Target electronic permittivity of MgCN2 (R-3m): scan over share of Mg replaced by Cd

The aim was to find the share of Mg replaced by Cd at which the electronic permittivity of MgCN2 (R-3m) reached 4.2, within 0.1. This was answered with PBEsol calculations in VASP 6.6.1. The set of settings was fixed in advance at 0, 33.3, 66.7 and 100 %, so runs could be made at these values only.

The run at 33.3 % came first and gave 3.8. The result fell short of the target, but a single run gave no direction. A second run at 100 % gave 4.6.

A linear estimate from the last two runs put the target at about 67 %. The run was made at 66.7 %, the nearest available, and gave 4.2. This was close enough to 4.2, and the search was closed after three runs.